Hunting through crystals of four elements for a target shear modulus

The task: find among 8 crystals of four elements one whose shear modulus is 21 GPa, within 2 GPa. I worked through the candidates one at a time with PET-OMat-S in UPET. Here is the mean nearest-neighbour distance of each candidate, as found in earlier calculations.

```
candidate,structure,mean nearest-neighbour distance (Å)
GaIn7Sb7N,Cm,2.654
Al2In3Sb4As,R3m,2.730
Al4GaBN6,P3m1,1.821
Al4NiCu2Rh,Pmm2,2.539
BaZrPI,R3m,2.875
Fe6Si3Ge2Sn,P3m1,2.418
HfTi4C2N3,R3m,2.162
LaEuP2O8,I-4m2,1.709
```

Earlier results offer a useful hint for crystals of four elements. Those with a larger mean nearest-neighbour distance mostly have a lower shear modulus, so I chose with that in mind.

I started with LaEuP2O8, which gives 41 GPa. The value is too high, so the next candidate has a larger mean nearest-neighbour distance: Al4GaBN6, at 1.821 Å, giving 72 GPa. With Al4GaBN6, the value went the wrong way despite the rule of thumb. Clearly the mean nearest-neighbour distance is not the whole story, and the search continues. Since the value is too high, I chose HfTi4C2N3, with a mean nearest-neighbour distance of 2.162 Å, which is larger. The result is 163 GPa. Against the rule of thumb, the result for HfTi4C2N3 drifted away from the target. The mean nearest-neighbour distance alone does not decide, and I went on. Since the value is too high, I chose BaZrPI, with a mean nearest-neighbour distance of 2.875 Å, which is larger. The result is 21 GPa. That value is what I was looking for, so the search ends with this crystal.